Which of 11 crystals that contain zirconium has a maximum zone-centre phonon frequency without LO shift of 434.31 cm⁻¹, within 10.00 cm⁻¹? The maximum zone-centre phonon frequency without LO shift is calculated with LDA in CP2K, one candidate at a time. Earlier calculations give the mean nearest-neighbour distance of each candidate, as listed below.

```
candidate,mean nearest-neighbour distance (Å)
ZrN (rock salt),2.26
ZrTiS4 (P-3m1),2.46
ZrTiS4 (P3m1),2.46
Zr3TiSe8 (P-43m),2.58
ZrSiGe2 (P3m1),2.45
ZrMoN2 (P-6m2),2.17
ZrP (rock salt),2.60
ZrTe (NiAs type),2.89
Zr2TiSnS8 (P2/m),2.48
ZrSiTe (P4/nmm),2.76
ZrCr2 (cubic Laves),2.61
```

Earlier results for crystals that contain zirconium show that those with a larger mean nearest-neighbour distance mostly have a lower maximum zone-centre phonon frequency without LO shift, and this guides the choice. The first calculation, for ZrSiTe, gives 340.45 cm⁻¹. Since the value is too low, ZrP follows, with its smaller mean nearest-neighbour distance of 2.60 Å. The result is 340.70 cm⁻¹. That is too low, so a crystal with a smaller mean nearest-neighbour distance comes next: ZrSiGe2, with 2.45 Å. It gives 348.39 cm⁻¹. Too low, so the search moves to a smaller mean nearest-neighbour distance. ZrN, at 2.26 Å, gives 514.97 cm⁻¹. The results and the rule behind the search point to a mean nearest-neighbour distance between 2.26 Å and 2.45 Å, and none of the untried candidates lies within that range. Of the crystals computed in four runs, ZrN came closest, at 514.97 cm⁻¹.